**Searching crystals of three elements for a target maximum zone-centre phonon frequency without LO shift**

Among 12 crystals of three elements, we look for one with a maximum zone-centre phonon frequency without LO shift of 574.61 cm⁻¹, within 20.00 cm⁻¹. Each candidate is calculated in turn with MACE-MPA-0 in MACE 0.3.16.

The candidates and their known mean atomic masses are as follows.

\begin{tabular}{lrr}
\hline
candidate & structure & mean atomic mass (u) \\
\hline
TiTaMo2 & P2/m & 105.2 \\
NbCu6Mo & P4/mmm & 71.3 \\
Mo6SiAs & Pm-3 & 84.8 \\
SrSnO3 & I4/mcm & 50.9 \\
Zn2GaNi3 & P4/mmm & 62.8 \\
BaSiO3 & Amm2 & 42.7 \\
Ni5Pd2Pt & Cmmm & 87.7 \\
Ti3AlSi & Pm-3m & 39.7 \\
Zn4PbSe5 & I4/mmm & 86.4 \\
NiPd5Si3 & Amm2 & 75.0 \\
InNi6As & P4/mmm & 67.7 \\
Mn2CoNi2 & I4mm & 57.2 \\
\hline
\end{tabular}

The choice of candidate follows a pattern seen earlier for crystals of three elements. Where the mean atomic mass is higher, the maximum zone-centre phonon frequency without LO shift is mostly lower.

First comes Ni5Pd2Pt, whose maximum zone-centre phonon frequency without LO shift is 234.10 cm⁻¹. The result is below the target. We turn to Mn2CoNi2, whose mean atomic mass is lower at 57.2 u, and obtain 253.65 cm⁻¹. This is too low, so a crystal with a lower mean atomic mass is next: Ti3AlSi, with 39.7 u. It gives 582.53 cm⁻¹. Ti3AlSi meets the target with 582.53 cm⁻¹, after three runs.